Bi4AsBrO4 (C2/m): the strain along [100] under uniaxial stress needed for a target mean nearest-neighbour distance

This search finds the strain along [100] under uniaxial stress that gives Bi4AsBrO4 (C2/m) a mean nearest-neighbour distance of 2.4712 Å, within 0.0008 Å. Each run is a SevenNet-0 calculation in SevenNet. The accessible settings are limited to -3, -2, -1 and 0 %.

The search starts at 0 %, which gives 2.4821 Å.

It is known that stretching a crystal usually moves its atoms apart. The value so far is too high, so the search continues with -1 %, which yields 2.4763 Å.

Drawing a straight line through the last two points puts the target near -1.9 %. At -2 %, the nearest available setting, the value is 2.4708 Å.

With 2.4708 Å at -2 %, the target is met after three runs.